Search over pressure for Li2Te (antifluorite). Goal: lattice parameter a = 6.432 Å within 0.020 Å. Runs: PBEsol, the unnamed code. Runs are available only at 0, 2, 4 and 6 GPa.

At 4 GPa: 6.198 Å.
Because pressure usually shortens the lattice parameters, a value that is too low calls for a step toward 0 GPa. Run at 0 GPa: 6.445 Å.
The result is close enough to 6.432 Å. Search ends.
Interpolation between the bracketing runs gives about 0.21 GPa for 6.432 Å.